## Mean nearest-neighbour distance of crystals of space group Cm and selection of a candidate

The aim is to identify which of 12 crystals of space group Cm has a mean nearest-neighbour distance of 2.565 Å, within 0.030 Å. The mean nearest-neighbour distance is calculated for one candidate at a time with SevenNet-0 in SevenNet.

For guidance, the mean atomic mass of every candidate, known in advance, is tabulated below.

```
candidate,mean atomic mass (u)
YSc3AlN5,32
HfCd2SnO6,62
Ga4InSb4P,91
LaY5Al2O12,41
NbAsP,66
Si4GeC3,28
Al3GaAs3N,49
Zr2HfTiSi8,53
Mg2CuGeO4,31
Ga8SbP7,56
YScGa2N4,41
Mg3In2SiO8,33
```

In earlier results for crystals of space group Cm, the mean atomic mass and the mean nearest-neighbour distance mostly rise together: a higher mean atomic mass goes with a larger mean nearest-neighbour distance. This trend is used in selecting the next candidate.

1. A first calculation for YSc3AlN5 gave a mean nearest-neighbour distance of 2.152 Å.
2. To bring the value up, the next pick had a higher mean atomic mass. It was HfCd2SnO6, whose mean atomic mass was 62 u, and the result was 2.080 Å.
3. Contrary to expectation, HfCd2SnO6 gave a result further from the target, so the mean atomic mass cannot serve as the sole guide. Further candidates are considered. As the last result is too low, Ga4InSb4P, with a higher mean atomic mass (91 u), was calculated next and gave 2.595 Å.

The target of 2.565 Å is thereby met within the tolerance, and this crystal is identified as the one sought.